The strain along [001] under uniaxial stress at which Rh2IrSn (I4/mmm) attains a specified volume per atom

The volume per atom of Rh2IrSn (I4/mmm) is to be brought to 15.548 Å³, within 0.009 Å³, by adjusting the strain along [001] under uniaxial stress. All runs use r2SCAN in GPAW 26.7.0. The admissible settings are limited to 0, +1.2, +2.4 and +3.6 %.

At 0 %, the initial calculation yields 15.361 Å³. At this stage the result is too low. It is known that stretching a crystal usually gives it more volume. The search therefore moves to +2.4 %, where the value is 15.482 Å³. From the last two runs, a linear estimate puts the target at approximately +3.7 %. The nearest setting that can be used is +3.6 %, which gives 15.549 Å³. This meets the target within the tolerance. The search concludes after three runs.